## AlGa2B3N6 (Amm2) and pressure: a step-by-step search for a wanted lattice parameter c

Here we search for the pressure that brings the lattice parameter c of AlGa2B3N6 (Amm2) to 15.157 Å, to within 0.002 Å. Each trial is a calculation with PBE+D3(BJ) in VASP. Only 0, 1.5, 3 and 6 GPa are available as settings for the runs, and any answer must be chosen from among them.

To get started, we calculate at 0 GPa and obtain 15.177 Å. With a value that is too high, we can use what physics tells us to pick the next setting. In this case pressure usually shortens the lattice parameters, which points toward 3 GPa, and that setting gives 15.157 Å. This is close enough to 15.157 Å to count as a match, so no further runs are needed. In total we made two runs.